Which of 10 films that contain silicon has a work function of 4.748 eV, within 0.040 eV? The work function is calculated for one candidate at a time with PBEsol in the unnamed plane-wave code.

Before the search starts, the mean nearest-neighbour distance of the candidates is already available from earlier calculations. The values are collected here.

| candidate | crystal structure | film | mean nearest-neighbour distance (Å) |
|---|---|---|---|
| ThRhSi3(100) | I4mm | 8.5 Å | 2.49 |
| Zr2SiGe(010) | Pmn2_1 | 7.0 Å | 2.59 |
| Ca5Zn4Co6Si10(100) | – | 10 Å, Zn at the surface | 2.43 |
| Ni2Pd4Si3(010) | Amm2 | 21.2 Å | 2.35 |
| WSiC2(11-20) | R3m | 9.3 Å | 1.89 |
| NiPtSiGe(100) | Pmn2_1 | 7.1 Å | 2.33 |
| Co2NiSi6(11-20) | P-3m1 | 3.8 Å | 2.27 |
| ZrTiSi2(100) | Pmn2_1 | 7.4 Å | 2.49 |
| Ti2Si3Ge(100) | C2 | 6.3 Å | 2.54 |
| Pt4SiGe2Pb(001) | – | 11 Å, Pb at the surface | 2.47 |

Earlier results for films that contain silicon show that those with a larger mean nearest-neighbour distance mostly have a smaller work function. This guides the choice of the next candidate. ThRhSi3(100) is calculated first, and its work function is 3.934 eV. The value is too low. We move to a smaller mean nearest-neighbour distance and take Co2NiSi6(11-20) (2.27 Å), which gives 4.778 eV. This crystal is the one that was looked for, so the search ends here.